### Tuning the band gap of CdTe (zinc blende) by volume per atom

At which volume per atom does the band gap of CdTe (zinc blende) reach 3.77 eV, within 0.02 eV? r2SCAN50 calculations in VASP answer this. You can run the calculation at 30.946, 32.263, 34.239 and 34.897 Å³, but at no other setting.

The run at 30.946 Å³ comes first and returns 4.19 eV. The first run used an end setting of the range and its result was too high, so only settings on one side remain. The next is 32.263 Å³, which gives 4.04 eV. A linear estimate based on the last two runs gives about 34.63 Å³. The closest setting available is 34.897 Å³, with 3.76 eV. The result is close enough to 3.77 eV, and the search ends here.